## Share of O replaced by Se and the density of Cu2O (Pn-3m)

The runs below seek the share of O replaced by Se at which Cu2O (Pn-3m) has a density of 5.67 g/cm³, within 0.07 g/cm³. All of them were carried out with HSE06 in the unnamed code. The settings available for runs are 0, 25, 50, 75 and 100 %, and each run uses exactly one of them.

A first calculation at 100 % returns 4.75 g/cm³. The search began at one end of the settings, where the result turned out too low. Only one direction was left open after that, and the following run, at 50 %, gave 5.42 g/cm³. Drawing a straight line through the two most recent results puts the target at about 31 %. The closest setting that can be used is 25 %, which gives 5.63 g/cm³. That result lies close enough to the target of 5.67 g/cm³, and no further runs were needed.